SevenNet-0 calculations in SevenNet are run on 14 crystals that contain strontium, one at a time, until one shows a maximum zone-centre phonon frequency without LO shift of 105 cm⁻¹ within 20 cm⁻¹.

Earlier calculations give the bulk modulus of each candidate:

\begin{tabular}{lrr}
\hline
candidate & structure & bulk modulus (GPa) \\
\hline
SrCaV2O6 & P4/mmm & 146.50 \\
BaSrZr2O6 & Fm-3m & 154.94 \\
K2Ba3Sr3 & R3m & 16.38 \\
SrHfO3 & cubic perovskite & 167.81 \\
Sr2TiN2F2 & I4/mmm & 86.86 \\
SrMoSnO6 & P312 & 78.99 \\
SrLa2SnO6 & P2\_1/c & 82.96 \\
Sr2ZrTaO6 & P4/mmm & 160.01 \\
SrPtRu & Imma & 133.47 \\
Sr2SnPbO6 & P4mm & 104.97 \\
SrCaCo8Sn4 & I422 & 81.57 \\
Sr4RuSbO8 & C2/m & 93.28 \\
BaSr2Ti3O9 & P-3m1 & 163.89 \\
SrVBi2 & I4/mmm & 41.72 \\
\hline
\end{tabular}

Earlier calculations on crystals that contain strontium show bulk moduli and maximum zone-centre phonon frequencies without LO shift rising mostly together: a higher bulk modulus tends to come with a higher maximum zone-centre phonon frequency without LO shift. The search relies on this.

For BaSrZr2O6, the first candidate, the calculated maximum zone-centre phonon frequency without LO shift is 804 cm⁻¹. This is too high, so the next candidate has a lower bulk modulus: K2Ba3Sr3, at 16.38 GPa. It gives 98 cm⁻¹. The result meets the target, so this crystal ends the search.